### Density of GaP (zinc blende) as a function of share of P replaced by N

The aim is to find the share of P replaced by N at which the density of GaP (zinc blende) reaches 4.179 g/cm³, within 0.100 g/cm³. This is determined from PBEsol calculations in VASP 6.6.1. Only the following settings can be computed: 0, 25, 50, 75 and 100 %.

The initial run is at 75 %. It gives 5.479 g/cm³. The result lies above the target. With only one run the trend is unknown, so 25 % is tried next and gives 4.548 g/cm³. The linear estimate from the last two runs is about 5 %. The closest setting that can be run is 0 %, and it gives 4.161 g/cm³. This meets the target within the tolerance. The search ends after three runs.

The table lists the runs above in the sequence in which they were made.

```
share replaced (%),density (g/cm³)
75,5.479
25,4.548
0,4.161
```